## A target elastic constant C12 among crystals of space group P3m1

Which of 12 crystals of space group P3m1 has an elastic constant C12 of 33 GPa, within 5 GPa? The elastic constant C12 is calculated with MACE-MPA-0 in MACE, one candidate at a time. For each candidate, the volume per atom comes from earlier calculations. They are listed below.

```
candidate  volume per atom (Å³)
AlGa5As5P                23.205
Sr3SiSe                  35.335
Co8Pd3Ir3                12.885
InAuPdSn                 21.996
CoIrRu2                  13.406
TiMnBiAs                 20.082
Si12SnC3                 17.128
EuSnN2                   17.939
Si7GeSnC7                12.210
Mg3CdO4                  13.252
Ge7Sn                    24.875
SiGePbC                  19.970
```

The choice of candidates draws on a trend seen in crystals of space group P3m1. There, a larger volume per atom mostly goes with a lower elastic constant C12. First up is Co8Pd3Ir3, with a result of 169 GPa. This is above the target. A candidate with a larger volume per atom should help, and Ge7Sn has one, at 24.875 Å³. Its result is 46 GPa. The result is too high. The next pick is Sr3SiSe, with a larger volume per atom of 35.335 Å³. It returns 30 GPa. It lies within the tolerance, so this is the crystal that was sought. The search took three runs.